Which of 11 sheets that contain tellurium has a minimum direct gap of 1.442 eV, within 0.040 eV? We calculate the minimum direct gap for one candidate at a time, with PBE+D3(BJ) in GPAW.

The mean nearest-neighbour distance of each candidate is known from earlier calculations:

```
candidate	form	mean nearest-neighbour distance (Å)
ZnSnTe2	parallel, Te over Zn	2.71
Bi2Te2S	parallel, Te over Te	3.00
Bi4Te2Se3S	2 layers	2.92
W2Mo2TeSe7	single layer	2.55
YBiTe3	single layer	3.04
BiSbTe2Se	parallel, Te over Se	3.01
Al2TeSe	4 layers	2.55
Bi2TeSe2	3 layers	2.94
GaTlTeSe	single layer	2.67
InTe	turned 180°, Te over In	2.82
Bi2SbAsTe5Se	single layer	2.94
```

For sheets that contain tellurium, earlier results link a larger mean nearest-neighbour distance mostly to a smaller minimum direct gap. The next candidate is chosen accordingly. We start with Bi2Te2S. Its minimum direct gap comes out as 0.939 eV. The value falls short, so we choose a smaller mean nearest-neighbour distance. InTe, with 2.82 Å, gives 1.149 eV. This is too low, so next is a crystal with a smaller mean nearest-neighbour distance: GaTlTeSe, with 2.67 Å. It gives 1.351 eV. Since the value is too low, we pick W2Mo2TeSe7, whose mean nearest-neighbour distance is smaller at 2.55 Å. The result is 1.467 eV. This crystal fits the target within tolerance, so the search stops here.